### Determination of the uniaxial strain along z that yields a target band gap in ZnGeP2 (chalcopyrite)

For ZnGeP2 (chalcopyrite), the uniaxial strain along z is sought that yields a band gap of 0.89 eV, with a tolerance of 0.01 eV. Answers are obtained from PBEsol calculations carried out with the unnamed plane-wave code. The set of settings at which runs were possible comprises -3, -2.25, -1.5, -0.75 and 0 % and no others.

An initial calculation at -1.5 % yields 1.02 eV.

Because the value is too high and one run alone does not reveal which way to proceed, a second calculation at -3 % is carried out. It returns 0.90 eV. With this result inside the tolerance, the search is complete after two runs in total.